On the pressure at which NaI (rock salt) attains a set lattice parameter a

Target: a lattice parameter a of 6.20 Å for NaI (rock salt), within 0.01 Å, reached by adjusting the pressure. Each run is an r2SCAN calculation in VASP 6.6.1. No settings other than 0, 1, 2, 3 and 4 GPa are available for runs.

First, 0 GPa is tried, giving 6.45 Å. The value so far is too high. Since pressure usually shortens the lattice parameters, 2 GPa was run next. It gave 6.25 Å.

The step went the right way and fell short, so 3 GPa is tried next. It gives 6.18 Å. The results of 2 GPa and 3 GPa, two neighbouring settings, lie on either side of 6.20 Å. Neither is within the tolerance, so no setting is found. The nearer result is that of 3 GPa, 6.18 Å. Interpolating linearly gives an estimate of about 2.7 GPa.